The aim is to find the pressure at which InAs (zinc blende) has a volume per atom of 25.8 Å³, within 0.6 Å³. Each run is a PBE calculation in the unnamed plane-wave code. Only -1, 0, 1.8, 4.2, 9, 18, 30, 45 and 60 GPa are possible as settings for the runs.

At −1 GPa, the first value is 30.3 Å³.
So far the result is too high. It is known that pressure lowers the volume per atom. This points to 9 GPa as the next setting, which gives 25.9 Å³.
This is within the tolerance. The search is complete.